The density of HgO (C2/c) should reach 11.41 g/cm³, within 0.06 g/cm³. The pressure needed for this is found by rVV10 calculations in VASP 6.6.1. Results can be obtained for 0, 1.5, 3, 4.5 and 6 GPa, but not for intermediate or other settings.

We start at 0 GPa and obtain 10.49 g/cm³. The value so far is too low. Since pressure raises the density, the next setting is 1.5 GPa, which gives 10.83 g/cm³. A linear estimate from the last two runs gives about 4.1 GPa. The closest setting available is 4.5 GPa, which yields 11.38 g/cm³. This satisfies the target within tolerance, and the search ends.